### Shear strain between [100] and [001] needed for a given maximum zone-centre phonon frequency without LO shift in WSi2 (I4/mmm)

At what shear strain between [100] and [001] is the maximum zone-centre phonon frequency without LO shift of WSi2 (I4/mmm) equal to 460 cm⁻¹, within 1 cm⁻¹? HSE06 calculations in the unnamed code give the answer. The available settings are 0, +1.8, +3.6 and +5.4 %, and no others can be run.

The search starts at 0 %, with a result of 451 cm⁻¹.

Starting at the extreme setting left a value that is too low. Every remaining setting lies on one side. The next run uses +3.6 % and gives 455 cm⁻¹.

The last step moved toward the target but fell short. A run further on, at +5.4 %, gives 460 cm⁻¹.

This meets the target of 460 cm⁻¹ within the tolerance, and the search ends after three runs.